### Determination of the biaxial strain in the (001) plane at which TaNbAl6 (P4/mmm) attains a prescribed mean nearest-neighbour distance

Calculations with MACE-MPA-0, performed with MACE, are used to establish at which biaxial strain in the (001) plane the mean nearest-neighbour distance of TaNbAl6 (P4/mmm) comes to 2.6791 Å within 0.0030 Å. The settings open to calculation are restricted to -1, -0.5, 0, +0.5 and +1 %.

A first calculation is made at 0 %, giving 2.6732 Å. The value obtained so far is too low. Since stretching a crystal usually moves its atoms apart, the next run is made at +0.5 %, which gives 2.6865 Å. Neither 0 % nor +0.5 % gives a result within the tolerance, even though these two neighbouring settings bracket the target of 2.6791 Å. The closer of the two is 0 %, with 2.6732 Å. By linear interpolation, the target would be met at about +0.22 %.